Selecting among crystals of space group C2/c by net spin moment per atom outside the frozen 4f shells

Among 9 crystals of space group C2/c, one is to be found whose net spin moment per atom outside the frozen 4f shells equals 2.209 μB within a tolerance of 0.090 μB. The candidates are calculated one after another, with PBE+U in VASP. Earlier calculations provide the volume per atom for every candidate, as given in the following table.

```
candidate,volume per atom (Å³)
LiTmV2O6,11.2
SrPr2Mn3O9,12.0
Sr2NdMn3O9,11.7
Pr3Gd2Ni2,27.7
SmVPb2O6,14.3
NdEuC5,15.0
Sr2PrMn3O9,11.8
Nd3Eu2Ni2,29.6
NdVPb2O6,14.6
```

Earlier results for crystals of space group C2/c show that those with a larger volume per atom mostly have a larger net spin moment per atom outside the frozen 4f shells. This is used to guide the choice of the next candidate.

The first candidate is NdVPb2O6, and its net spin moment per atom outside the frozen 4f shells is found to be 0.000 μB. Since the result falls short of the target, the next candidate should have a larger volume per atom. Nd3Eu2Ni2 is chosen (29.6 Å³), and 2.159 μB is obtained. Since the target of 2.209 μB is met within the tolerance, this crystal is taken as the answer.